## The elastic constant C11 of crystals of space group R-3m: a search for a target value

Calculations with PET-OMat-S in UPET are used to identify which of 12 crystals of space group R-3m reaches an elastic constant C11 of 81.31 GPa, within 10.00 GPa, by taking the candidates one at a time. Each candidate's volume per atom is available from earlier calculations, and the table that follows sets these values side by side.

```
candidate   volume per atom (Å³)
Sn2SeS                    26.364
VCoSi4                    13.965
FeCo2Pt4                  14.047
LaSm                      35.449
MgGeN2                     9.706
InCuO2                    14.241
Mn2GaAg4Pb                18.358
Cr3Al4C6                  10.188
Ac4CuHgGe2                29.930
Nb3CrN4                   10.434
Mg6Sb3As                  28.160
LaScAl2N4                 11.414
```

Earlier results for crystals of space group R-3m show that those with a larger volume per atom mostly have a lower elastic constant C11. This trend guides the choice of which candidate to try next.

The search begins with LaScAl2N4, which yields 280.38 GPa.

Because the last value is too high, the next candidate should have a larger volume per atom. Mg6Sb3As, at 28.160 Å³, is chosen and yields 66.55 GPa.

From the last two points, a straight line reaches the target at a volume per atom of about 27.004 Å³. We therefore calculate Sn2SeS, whose volume per atom of 26.364 Å³ is closest, and obtain 81.30 GPa.

For Sn2SeS we obtain 81.30 GPa, close enough to 81.31 GPa, so the search is complete after three runs.